**Target volume per atom of PbTiO3 (I4/m): determination of the biaxial strain in the (001) plane**

Target: a volume per atom of 14.64 Å³ for PbTiO3 (I4/m), within 0.07 Å³, set by biaxial strain in the (001) plane. Runs use PET-OMat-S in UPET. Settings other than -3, -1.5, 0, +1.5 and +3 % are not available.

First run: 0 %, with 15.36 Å³.

The current value is too high. It is known that stretching a crystal usually gives it more volume, so the search moves to -3 % and obtains 14.68 Å³. This meets the target within the tolerance, and no further runs are needed.